Matching a given formation energy among crystals of space group P6/mmm that contain gold

Among 8 crystals of space group P6/mmm that contain gold, the one with a formation energy of −0.22 eV/atom, within 0.02 eV/atom, is sought. Candidates are calculated one after another with r2SCAN, using VASP 6.6.1. The volume per atom of each candidate, known from earlier calculations, is listed in the following table.

| candidate | volume per atom (Å³) |
|---|---|
| RbSrAu10 | 21.648 |
| NaAu5 | 20.526 |
| RbAu5 | 22.048 |
| KAu5 | 21.433 |
| LaAu2 | 24.305 |
| SrAu5 | 21.375 |
| BaGaAu4 | 23.450 |
| ThAu2 | 22.739 |

Previous results for crystals of space group P6/mmm that contain gold show volume per atom and formation energy varying in opposite directions in most cases, those with a larger volume per atom having a lower formation energy. This was used to direct the search.

Starting with SrAu5, the calculated value is −0.49 eV/atom. This result is too low, so a crystal with a smaller volume per atom is taken next: NaAu5, with 20.526 Å³. It gives −0.22 eV/atom. Its value lies within the tolerance, and it is thus the crystal sought.